Which of 11 iron-doped crystals reaches a substitution energy of 2.32 eV, within 0.20 eV? Candidates are calculated one after another with PBE in Quantum ESPRESSO 7.5. The candidates and their distances to the site's neighbours, from earlier calculations:

\begin{tabular}{lrrr}
\hline
candidate & crystal structure & defect & mean distance to neighbours (Å) \\
\hline
BaTiO3 & R3m & Fe-doped, cell of 35 atoms & 1.8471 \\
SrTiO3 & cubic perovskite & Fe-doped, cell of 40 atoms & 1.9525 \\
AlRh & CsCl type & Fe-doped, cell of 32 atoms & 2.5372 \\
TiNbRu2 & Heusler & Fe-doped, cell of 32 atoms & 2.6557 \\
Co2Ni3Si10 & Immm & Fe-doped, cell of 30 atoms & 2.3110 \\
ZrMnO3 & R3c & Fe-doped, cell of 40 atoms & 2.1706 \\
Ta & bcc & Fe-doped, cell of 32 atoms & 2.7753 \\
CaMnBiAs & I4/mmm & Fe-doped, +3\% biaxial strain in the (001) plane, cell of 40 atoms & 2.5222 \\
BaPtSi & P2\_13 & Fe-doped, cell of 24 atoms & 2.3463 \\
LaCrO3 & R-3c & Fe-doped, cell of 30 atoms & 2.0290 \\
TaCo2 & cubic Laves & Fe-doped, cell of 24 atoms & 2.3616 \\
\hline
\end{tabular}

For iron-doped crystals, earlier results link a larger distance to the site's neighbours to a lower substitution energy in most cases. This trend guides which candidate comes next.

The first candidate is Fe-doped TaCo2, with a substitution energy of -0.04 eV. The result is below target. Next is Fe-doped LaCrO3, with a smaller distance to the site's neighbours of 2.0290 Å, giving 1.81 eV. A straight line through the last two results puts the target at a distance to the site's neighbours of about 1.9373 Å. Closest among those left is Fe-doped SrTiO3 (1.9525 Å), which gives 6.13 eV. The search rule, applied to the data collected, narrows the required distance to the site's neighbours to between 1.9525 Å and 2.0290 Å. None of the candidates still untested lies inside these limits. Fe-doped LaCrO3 came closest, with 1.81 eV. The search is therefore stopped without a crystal that meets the target of 2.32 eV.